The strain normal to the plane of K4I2O (I4/mmm) is to be brought to 0.5 % (tolerance 0.1 %) by varying the biaxial strain in the (100) plane. Each run uses PBE in VASP. Only the following settings are open for runs: -2, -1, +1 and +2 %.

At +2 % the first run gives -0.9 %.

So far the value is too low. The next run uses -1 %, chosen because a crystal that is stretched in a plane usually gets thinner across it. It gives 0.5 %.

The target was 0.5 %, and this result is within tolerance. Done.